### Search for a target band gap among crystals of space group I-4m2

Calculations with HSE06 in VASP 6.6.1 are used to find, among 9 crystals of space group I-4m2, one whose band gap equals 0.988 eV within 0.090 eV. One candidate is calculated at a time. Structural relaxation was carried out separately, with r2SCAN, before the properties were computed.

The mean atomic mass of each candidate is already known and is listed below.

```
candidate   mean atomic mass (u)
Cd3TeS2                     88.2
Zn3TeS2                     64.6
In5As4P                     90.5
TiSnO4                      38.4
Hg3TeS2                    132.2
In3SbAs2                   102.7
Al2GaBiAs2                  80.4
AlIn4As5                    86.1
HfSiGeSnO8                  43.8
```

Among crystals of space group I-4m2, a higher mean atomic mass has mostly gone with a smaller band gap in earlier results, and the search uses this as a guide.

The search starts with Zn3TeS2, which gives 2.188 eV. As the result exceeds the target, the next candidate should have a higher mean atomic mass. In5As4P, with 90.5 u, yields 0.532 eV. A linear estimate from the last two results places the target near a mean atomic mass of 83.4 u. The closest remaining candidate is AlIn4As5, at 86.1 u, which yields 0.805 eV. Too low, so the search moves to a lower mean atomic mass. Al2GaBiAs2, with 80.4 u, gives 0.989 eV. This value lies within the tolerance, which identifies the crystal sought. The search stops after four runs.